Among 10 crystals of four elements, we look for a bulk modulus of 169 GPa within 5 GPa, computing each candidate with SevenNet-0 in SevenNet.

Before the search starts, we list the volume per atom of each candidate from earlier calculations.

| candidate | structure | volume per atom (Å³) |
|---|---|---|
| La2Cu2PbO6 | I4/mmm | 13.83 |
| Ga7As2P3N2 | Cm | 18.89 |
| AlFeBi2O6 | R3 | 11.97 |
| SiGe4SnN8 | P1 | 11.92 |
| La2YCu3O6 | C2/m | 17.44 |
| CoNi2PtSi4 | P2_1/m | 12.84 |
| AlInBiAs | Pm | 31.04 |
| Sr3Hf2NbO9 | P-3m1 | 14.04 |
| Hf2TiVSi4 | Pm | 15.80 |
| Al2Ga3Sb2As3 | I-4m2 | 26.07 |

Among crystals of four elements, a larger volume per atom has mostly gone together with a lower bulk modulus in earlier results, and the search makes use of this.

Candidate one is Al2Ga3Sb2As3, which yields 50 GPa.

To raise the result, we pick SiGe4SnN8, whose volume per atom is smaller at 11.92 Å³. The calculation gives 171 GPa.

With its value inside the tolerance around the target of 169 GPa, this crystal completes the search after two runs.